**Screening of crystals that contain germanium for a target value of density of states near the Fermi level**

For 13 crystals that contain germanium, the task is to find one whose density of states near the Fermi level equals 0.291 states/eV per atom within 0.010 states/eV per atom, by calculating the density of states near the Fermi level of single candidates in GPAW 26.7.0 with LDA. The crystal structures used here had previously been relaxed with r2SCAN+rVV10.

Known values of the mean atomic mass for all candidates are given in the following table.

```
candidate   structure  mean atomic mass (u)
GeTe             Cmcm                100.11
Al2Ge2S5        P-3m1                 39.95
TlGeTe3         P-31m                131.96
GaGeTe3         P-31m                105.03
Ga2Ge2Te5       P-3m1                102.52
CdGeSe2          P4mm                 85.75
GeC              P3m1                 42.32
Mg2CdGeS4          Cm                 45.24
InGe2SbTe5       P3m1                113.32
Ge3C             Imm2                 57.48
Ge2Sb2Te5       P-3m1                114.09
GaGe2SbTe5       P3m1                108.30
ScGaGe2Te5       P3m1                 99.77
```

For crystals that contain germanium, earlier results indicate that the density of states near the Fermi level is mostly higher where the mean atomic mass is higher. The candidates are chosen on this basis.

A first calculation for Ga2Ge2Te5 gave a density of states near the Fermi level of 0.355 states/eV per atom. Since the value was above the target, ScGaGe2Te5 was tried next, with a lower mean atomic mass of 99.77 u. The result was 0.374 states/eV per atom. The result for ScGaGe2Te5 moved away from the target, contrary to the rule of thumb, so the mean atomic mass is evidently not the only factor. The search continues. To bring the value down, the search moved to a lower mean atomic mass: CdGeSe2, with 85.75 u, gave 0.301 states/eV per atom. This is within the tolerance of the target, so this crystal is the one sought, and the search was ended after three runs.